Among 12 crystals that contain germanium, one with a minimum direct gap of 0.27 eV is sought, within 0.06 eV. The minimum direct gap comes from PBE runs in CP2K, one candidate after the other. Structures had been relaxed with PBEsol before these calculations.

Candidates with their known mean atomic mass:

```
candidate                mean atomic mass (u)
ZnGeO3 (R3c)                               37
Si7GeSn4 (Pm)                              62
Zr4Hf2Ni3Pt3Ge6 (P-4m2)                   107
Ta2GeSnO8 (P-4m2)                          57
Hf2TiGeO8 (Pmm2)                           50
SiGe2PbO8 (Cmm2)                           42
Si5Ge (P3m1)                               36
Hf2NiPtGe2 (R3m)                          126
GePN3 (Amm2)                               29
ZrSi4GeN8 (Pm)                             28
Zr2TiGeO8 (C2/m)                           36
CaTi2GeO6 (Fm-3m)                          30
```

Earlier results for crystals that contain germanium suggest that a higher mean atomic mass usually comes with a smaller minimum direct gap. The search uses this.

First: Ta2GeSnO8. Result: 0.62 eV.

That is too high, so the next candidate has a higher mean atomic mass: Si7GeSn4, at 62 u. It gives 0.27 eV.

This crystal meets the target of 0.27 eV, and the search ends after two runs.